## Finding the share of In replaced by Al that gives In4SbAsP2 (Pmm2) a chosen longitudinal speed of sound

At which share of In replaced by Al does the longitudinal speed of sound of In4SbAsP2 (Pmm2) come to 4.0 km/s, within 0.1 km/s? This is answered with PET-OMat-S in UPET. The calculations cover only the settings 0, 25, 50, 75 and 100 %.

The search starts at 25 %. This gives 4.4 km/s.

The value is too high. The direction is not yet known. A second run at 75 % gives 5.4 km/s.

A linear estimate from the last two runs puts the target near 5 %. The closest available setting is 0 %, which gives 4.0 km/s.

This lies close enough to the target of 4.0 km/s. The search stops after three runs.